### Selecting among films with (11-20) faces that contain phosphorus by electron affinity

This memo describes a search among 11 films with (11-20) faces that contain phosphorus for a crystal whose electron affinity is 4.015 eV, within 0.050 eV. Each candidate is calculated in turn with PBEsol in GPAW 26.7.0. The table below lists the mean nearest-neighbour distance of every candidate, taken from earlier calculations.

```
candidate         crystal structure    film  mean nearest-neighbour distance (Å)
Al3AsPN(11-20)                 P3m1   5.5 Å                                 2.12
B3AsP2(11-20)                  P3m1   8.1 Å                                 1.94
Al2InAsP2(11-20)               P3m1   4.0 Å                                 2.36
AlInAsP(11-20)                 P3m1   8.2 Å                                 2.41
Al2AsP(11-20)                  P3m1   9.8 Å                                 2.37
NaLi5P2(11-20)                 P3m1  10.8 Å                                 2.51
Cd2PI(11-20)                   P3m1   4.3 Å                                 2.53
Al2SbP(11-20)                   R3m   8.2 Å                                 2.43
InBP2(11-20)                   P3m1   7.2 Å                                 2.09
In2PN(11-20)                   P3m1   7.6 Å                                 2.20
CdSnP2(11-20)                  P3m1   4.1 Å                                 2.44
```

Since earlier results for films with (11-20) faces that contain phosphorus mostly pair a larger mean nearest-neighbour distance with a smaller electron affinity, the mean nearest-neighbour distance of each candidate serves as a guide to its electron affinity.

1. The search begins with Al2SbP(11-20). Its electron affinity is 4.331 eV.
2. Since the value is too high, the next choice is Cd2PI(11-20), with a larger mean nearest-neighbour distance of 2.53 Å. The result is 3.418 eV.
3. A linear estimate from the last two results places the target near a mean nearest-neighbour distance of 2.46 Å. The closest remaining candidate is CdSnP2(11-20) (2.44 Å), which gives 4.045 eV.

The result lies within the tolerance, which makes this the crystal the search set out to find.